The goal is an electron affinity of 4.9 eV, within 0.1 eV, among 14 sheets that contain germanium. We calculate candidates one by one with LDA in CP2K. The table below lists the band gap of each candidate from earlier calculations.

| candidate | form | band gap (eV) |
|---|---|---|
| Ge4TeSe3 | single layer | 0.8 |
| Ge2Bi2S5 | single layer | 0.6 |
| Ge6Te5S | single layer | 0.7 |
| GeSnPI | single layer | 1.0 |
| Ge2Sb2S5 | single layer | 0.5 |
| Ge3Sb2O9 | 2 layers | 3.5 |
| Ge6TeS5 | single layer | 0.8 |
| GeC | 2 layers | 1.0 |
| Ge8Te5Se3 | single layer | 0.7 |
| GeSn3Se8 | 2 layers | 0.3 |
| GeO | single layer | 2.1 |
| CrGeTe3 | single layer | 0.3 |
| TiGeO3 | single layer | 1.6 |
| GeAsSe | single layer | 2.0 |

Earlier results for sheets that contain germanium suggest a rule of thumb. If the band gap is larger, the electron affinity is mostly smaller, and this steers the search.

We start with Ge6TeS5, which gives 3.5 eV.

Since the value is too low, we try CrGeTe3, which has a smaller band gap (0.3 eV). It gives 4.9 eV.

This crystal matches the target of 4.9 eV, and the search ends.